**A search among crystals with the rock-salt structure for a given Grüneisen parameter**

We searched among 9 crystals with the rock-salt structure for one with a Grüneisen parameter of 1.976, within 0.030, calculating the Grüneisen parameter with LDA in VASP for one candidate at a time. Earlier calculations provide the formation energy for each candidate, and these values are collected in the following table.

```json
[
  {"candidate": "CaO", "formation energy (eV/atom)": -3.391},
  {"candidate": "BaS", "formation energy (eV/atom)": -2.252},
  {"candidate": "TaC", "formation energy (eV/atom)": -0.661},
  {"candidate": "SnTe", "formation energy (eV/atom)": -0.280},
  {"candidate": "ScN", "formation energy (eV/atom)": -2.325},
  {"candidate": "CaTe", "formation energy (eV/atom)": -1.713},
  {"candidate": "PbSe", "formation energy (eV/atom)": -0.530},
  {"candidate": "TiN", "formation energy (eV/atom)": -2.191},
  {"candidate": "SnSe", "formation energy (eV/atom)": -0.437}
]
```

Earlier results for crystals with the rock-salt structure link a higher formation energy to a larger Grüneisen parameter in most cases, and this tendency served as a guide in choosing among them.

The search started with PbSe, whose Grüneisen parameter comes out as 2.090. This is above the target, so we turned to a crystal with a lower formation energy, namely TaC (-0.661 eV/atom), which gives 1.986. Its value matches the target of 1.976 within the tolerance, so this is the crystal that was sought.